We want the share of Zn replaced by Cd at which MgZn3O4 (Pm) has a lattice parameter b of 3.263 Å, with a tolerance of 0.010 Å. Each run is a PBEsol calculation in VASP. Only the following settings can be used in a run: 0, 33.3, 66.7 and 100 %.

At 100 %, the first run gives 3.500 Å.
The result of the first run, made at the edge of the range of settings, was above the target. This leaves settings on one side only. Of these, 33.3 % is run next, with the result 3.315 Å.
A straight line through the last two runs reaches the target at about 15 %. The nearest available setting is 0 %, and it gives 3.256 Å.
The value is close enough to the target of 3.263 Å, so no further run is needed.